# The share of N replaced by C that gives HfTiN2 (P4/nmm) a chosen lattice parameter a

We seek the share of N replaced by C for which the lattice parameter a of HfTiN2 (P4/nmm) equals 3.133 Å within 0.001 Å. The calculations are done with PET-OMat-S using UPET. Runs were possible only at the settings 0, 6.25, 12.5 and 25 %.

The starting point is 0 %. It gives 3.126 Å. Since the first setting lies at one end of the range, a result that is too low leaves only one side open. The search moves to 12.5 %. This run gives 3.139 Å.

A linear estimate from the last two points puts the target near 6.7 %. We run at 6.25 %, the closest setting available. The result is 3.133 Å. The tolerance is met, and the search stops after three runs.